For BaS (rock salt), we searched for the share of Ba replaced by Sr yielding a shear modulus of 34.9 GPa within 0.4 GPa, with each run calculated at the PBEsol level in VASP. Runs can be carried out only at 0, 25, 75 and 100 %, with no intermediate settings.

We began at 25 %, which yields 27.5 GPa. The result lies below the target. Because the direction of change is not yet known, a second run at 75 % was performed, which gives 31.7 GPa. Moving in the same direction to 100 %, since the last step had not gone far enough, we find 34.6 GPa. This value is within the tolerance, so the search ends after three runs.